### Finding the pressure at which CoAg (R-3m) reaches a target magnetocrystalline anisotropy energy

Finding the pressure at which the magnetocrystalline anisotropy energy of CoAg (R-3m) is -0.0997 meV/atom, within 0.0006 meV/atom, took several LDA calculations in the unnamed plane-wave code, which I describe below. I should add that the structures used here had already been relaxed with PBEsol. Bear in mind that the calculations can be set up at 0, 2, 4, 6 and 8 GPa and at no other settings.

My starting point was 0 GPa, and the result there was -0.1089 meV/atom. Because the run at the end of the range already gave too low a value, the remaining candidates all lay on one side of it. Of those, 4 GPa was next, and it gave -0.1023 meV/atom. From a linear estimate based on the last two runs, the target should lie near 5.6 GPa, so I went to the nearest available setting, 6 GPa, and got -0.0996 meV/atom. Since this lies within the tolerance, the search was complete after three runs.